Using PBEsol in Quantum ESPRESSO, I searched for the share of N replaced by C at which ZrHf4N5 (Immm) has a mean nearest-neighbour distance of 2.2411 Å, to within 0.0030 Å. The available runs cover 0, 20, 80 and 100 % and nothing in between.

I start at 20 % and get 2.2477 Å.

Since the result is too high and one point gives no direction, I add a run at 0 %. It gives 2.2398 Å.

This result meets the target within the tolerance, and two runs were enough.

By interpolation between runs, the value would be exactly 2.2411 Å at about 3.3 %.